Among 10 crystals of space group P2/m, one with a longitudinal speed of sound within 0.10 km/s of 7.57 km/s is sought. Calculations with PET-MAD-S 1.6 in UPET are run for one candidate at a time.

The table below lists the mean nearest-neighbour distance of each candidate, taken from earlier calculations.

```
candidate,mean nearest-neighbour distance (Å)
Na2LiSb3S6,2.6516
ScNbMo2,2.7835
TiNbRu2O8,1.9702
HfNbMo2N4,2.2067
Ta5W3,2.7744
TaW3,2.7630
Zr2TiMoN4,2.1860
Y2ScInN4,2.3417
Y2ScGaN4,2.2637
MgAlSe2I,2.6021
```

For crystals of space group P2/m, earlier results suggest that the longitudinal speed of sound is mostly lower where the mean nearest-neighbour distance is larger. Candidates are chosen with this in mind.

1. First in line is HfNbMo2N4, with a longitudinal speed of sound of 7.17 km/s.
2. Too low. The search turns to Zr2TiMoN4, whose mean nearest-neighbour distance of 2.1860 Å is smaller, and finds 7.58 km/s.

With this result, the search has found its crystal.